The question now is which of 9 crystals of space group P-6m2 that contain sulfur has a bulk modulus of 53.72 GPa, to within 0.50 GPa. I calculate the bulk modulus with PBE in VASP 6.6.1, one candidate at a time.

I start from the formation energy of the candidates, which is known from earlier calculations:

| candidate | formation energy (eV/atom) |
|---|---|
| TiMoCS | -0.788 |
| Ba3Se2S | -2.001 |
| Sr3Se2S | -2.025 |
| Ca2SeS | -1.956 |
| La2Se2S | -1.810 |
| Y2Te2S | -1.492 |
| TaInS2 | -0.871 |
| Ca3Se2S | -1.985 |
| Y2MgS4 | -1.673 |

Within crystals of space group P-6m2 that contain sulfur, earlier results point to a trend: the formation energy and the bulk modulus mostly increase together. I choose the next candidate with this in mind.

1. Starting with Ba3Se2S, I get 36.56 GPa.
2. That is too low, so I turn to a crystal with a higher formation energy: La2Se2S, at -1.810 eV/atom. It gives 47.57 GPa.
3. From a linear estimate based on the last two results, the target should lie near a formation energy of -1.703 eV/atom. The closest remaining candidate is Y2MgS4 (-1.673 eV/atom). It gives 53.46 GPa.

This is near enough to 53.72 GPa, and I take this crystal as the one sought.